This page records a search among 11 crystals that contain cobalt for a density of states near the Fermi level of 1.37 states/eV per atom, within 0.04 states/eV per atom. Each candidate is calculated in turn with WC in GPAW. The calculations were done on structures that had previously been relaxed with PBEsol. Already available for all candidates is the mean atomic mass, as listed below.

```
candidate,structure,mean atomic mass (u)
AlCo4Ni2Pt,R-3m,72
Co3Rh3Ru2,P3m1,86
Ti3Co,P4/mmm,51
Co3NiPtRu5,P4mm,94
MnFeCo3Ni3,P4mm,58
Al3Co,Cu3Au type,35
Co2Pd2Si5Ge,P4mm,54
Al4CoNiPt2,I4mm,77
FeCo3Ni3Pd,P-4m2,64
HfCo2,cubic Laves,99
CoCu2Mo,P4mm,70
```

Earlier results for crystals that contain cobalt show that those with a higher mean atomic mass mostly have a higher density of states near the Fermi level. This was used to guide the choice of candidates.

1. The search is started with Co2Pd2Si5Ge. Its density of states near the Fermi level is found to be 0.52 states/eV per atom.
2. The result is below the target. Co3NiPtRu5, whose mean atomic mass is higher (94 u), is calculated next, and 1.29 states/eV per atom is obtained.
3. Following a straight line through the last two results, a mean atomic mass of about 98 u should fit. HfCo2, with 99 u, is the nearest remaining and gives 1.35 states/eV per atom.

Since the result lies within the tolerance of the target, the search among the crystals is ended here, after three runs.